## Finding the biaxial strain in the (10-10) plane that gives PtIr (R-3m) the wanted volume per atom

We look for the biaxial strain in the (10-10) plane that gives PtIr (R-3m) a volume per atom of 15.3 Å³, within 0.1 Å³, using r2SCAN calculations in VASP 6.6.1. The settings that can be run are -1.5, 0, +1.5 and +3 %, and nothing in between.

The search begins at 0 %, which gives 14.8 Å³.

So far the result is too low, and it is known that stretching a crystal usually gives it more volume. The search therefore continues with +1.5 % and obtains 15.0 Å³.

The last two runs, joined by a straight line, point to about +3.8 %. At +3 %, the nearest setting available, the result is 15.3 Å³.

The target of 15.3 Å³ is now met within the tolerance, and the search is complete.